## The longitudinal speed of sound across crystals that contain zinc and a match to the target

Here is how I searched 11 crystals that contain zinc for a longitudinal speed of sound of 6.1 km/s, to within 0.2 km/s. Each candidate was calculated separately with SevenNet-l3i5 in SevenNet. Earlier calculations give the volume per atom for each candidate, as follows:

| candidate | structure | volume per atom (Å³) |
|---|---|---|
| Mg4ZnCd2O7 | Cm | 10.99 |
| Zn4AlInO7 | P6_3/mmc | 12.02 |
| MgZnSe2 | P3m1 | 25.38 |
| MgZn13 | Fm-3c | 16.38 |
| Mg4ZnO5 | I4/m | 9.76 |
| Ca2ZnCdSe4 | P4/mmm | 24.44 |
| Mg3ZnO4 | R-3m | 9.78 |
| Na6ZnAlSn | C2/m | 28.35 |
| ZnAlW2 | P4/mmm | 15.19 |
| Zn2GePbO6 | R3 | 11.47 |
| Mg3ZnF8 | Cmmm | 11.53 |

The choice was guided by earlier results on crystals that contain zinc: those with a larger volume per atom mostly have a lower longitudinal speed of sound. I started with Mg4ZnO5, whose longitudinal speed of sound came out at 8.1 km/s. Too high. Next I took MgZn13, whose volume per atom is larger (16.38 Å³), and got 3.6 km/s. The last two points, on a straight line, suggest a volume per atom of about 12.70 Å³. Among those left, Zn4AlInO7 is nearest with 12.02 Å³. It came out at 6.2 km/s. That makes this the crystal I was after, matching 6.1 km/s closely enough.